This part of the work searches over biaxial strain in the (001) plane for BaCeNCl3 (Ima2) until its volume per atom matches 27.83 Å³ to within 0.10 Å³, using PET-OMat-S calculations in UPET. We can carry out the calculations at 0, +1.2, +2.4 and +3.6 %, and at no other settings.

At 0 %, the starting point, the result is 26.31 Å³. Our current value is too low, and stretching a crystal usually gives it more volume. That tells us which side to search, so the next setting was +1.2 %, giving 26.70 Å³.

Following a straight line through the last two runs, the target should be near +4.7 %. At +3.6 %, the nearest setting available, we get 28.13 Å³. Between +1.2 % and +3.6 % the value crosses the target, so +2.4 % was next. It gives 27.62 Å³. The search ends without a match. The target of 27.83 Å³ falls between the results for +2.4 % and +3.6 %, two neighbouring settings, yet both miss the tolerance. +2.4 % comes closest at 27.62 Å³, and interpolating linearly puts the target at roughly +2.9 %.